Screening crystals that contain ruthenium for a target density of states near the Fermi level

Among 11 crystals that contain ruthenium, we seek one whose density of states near the Fermi level equals 0.66 states/eV per atom within 0.04 states/eV per atom, evaluating the candidates one after another with MS2 in GPAW. All structures had previously been relaxed with r2SCAN, a different method from the one used for the properties.

For each candidate, the mean atomic mass is already available, as shown in the following table.

| candidate | mean atomic mass (u) |
|---|---|
| Al4CuRu (C2/m) | 45.4 |
| RuMo2 (I4/mmm) | 97.7 |
| AlRu (CsCl type) | 64.0 |
| RuBiO3 (R3c) | 71.6 |
| TiTaRu2 (P4/mmm) | 107.7 |
| TaRu (CsCl type) | 141.0 |
| Nb2Ru (I4/mmm) | 95.6 |
| RuMoCN (P3m1) | 55.8 |
| TiNbRu2 (P4/mmm) | 85.7 |
| NbRu (CsCl type) | 97.0 |
| Ta2Ru (I4/mmm) | 154.3 |

For crystals that contain ruthenium, earlier results indicate that the density of states near the Fermi level is mostly higher where the mean atomic mass is higher, and the search made use of this.

1. The first candidate is TaRu, whose density of states near the Fermi level comes out as 1.48 states/eV per atom.
2. The result is above the target, so RuBiO3, with a lower mean atomic mass of 71.6 u, is calculated next and gives 0.57 states/eV per atom.
3. A straight line through the last two results puts the target at a mean atomic mass of about 78.5 u. Of the remaining candidates, TiNbRu2 comes closest (85.7 u), and it gives 0.67 states/eV per atom.

This crystal therefore meets the target of 0.66 states/eV per atom, which completes the search after three runs.